Task: among 12 crystals that contain ruthenium, locate one whose formation energy lies within 0.0800 eV/atom of -0.7058 eV/atom. Each candidate gets its own PBEsol calculation in VASP 6.6.1. Below, the table gives each candidate with its mean nearest-neighbour distance from earlier calculations.

| candidate | structure | mean nearest-neighbour distance (Å) |
|---|---|---|
| Sr2RuGeO6 | I4/m | 2.0387 |
| Ti2Ta2NiRu5 | P4mm | 2.6167 |
| TiV2RuO8 | C222 | 1.9063 |
| Na4IrRuO6 | C2 | 2.1026 |
| Al3Rh2Ru | P-3m1 | 2.5666 |
| MnAlRu2 | Heusler | 2.5553 |
| CuRuTeSe | R3m | 2.5492 |
| ZrRu2Pb3O9 | Cmmm | 2.1173 |
| PtIr2RuSi4 | Pm | 2.4128 |
| Al2NiRu | P2_1 | 2.4371 |
| TiNi3Ru3Mo | P4mm | 2.5533 |
| RuO2 | rutile | 1.9336 |

For crystals that contain ruthenium, earlier results link a larger mean nearest-neighbour distance to a higher formation energy in most cases. That guides which candidate comes next.

TiNi3Ru3Mo goes first, with a formation energy of -0.1949 eV/atom. The result lies above the target. Next is PtIr2RuSi4, whose mean nearest-neighbour distance is smaller (2.4128 Å), and it yields -0.7356 eV/atom. That settles it. This crystal is the one sought, found after two runs.